Finding a crystal with a chosen work function among films that contain niobium

Among 10 films that contain niobium, we seek one whose work function equals 4.49 eV within 0.04 eV, evaluating the candidates one after another with PBE in Quantum ESPRESSO.

The mean nearest-neighbour distance of each candidate is known from earlier calculations and is listed in the following table.

| candidate | crystal structure | film | mean nearest-neighbour distance (Å) |
|---|---|---|---|
| Nb3AsP2(010) | Imm2 | 10.1 Å | 2.50 |
| Ti3NbN4(100) | I4/mmm | 10.7 Å | 2.09 |
| NbVCN(11-20) | P3m1 | 8.7 Å | 2.03 |
| TiNbRu2(110) | – | 9 Å, Nb at the surface | 2.62 |
| NbAs2(010) | C2/m | 3.4 Å | 2.46 |
| NbPdSi(001) | Pnma | 3.7 Å | 2.48 |
| TiNb2MoN4(11-20) | P-6m2 | 5.8 Å | 2.06 |
| Nb2CN(100) | Imm2 | 4.5 Å | 2.10 |
| NbPd2MoSi2(100) | Pmn2_1 | 5.6 Å | 2.45 |
| TaNbRu2(110) | P4/mmm | 8.7 Å | 2.65 |

Since earlier results for films that contain niobium show a larger mean nearest-neighbour distance mostly accompanying a larger work function, the search among them relied on this tendency.

The search starts with TaNbRu2(110), for which the work function is 4.64 eV. The result is above the target, so Nb3AsP2(010), with a smaller mean nearest-neighbour distance of 2.50 Å, is calculated next and gives 4.62 eV. With the result too high, the search moves to NbPd2MoSi2(100), whose mean nearest-neighbour distance of 2.45 Å is smaller, and obtains 4.48 eV. The search thus ends with this crystal as the one that was sought.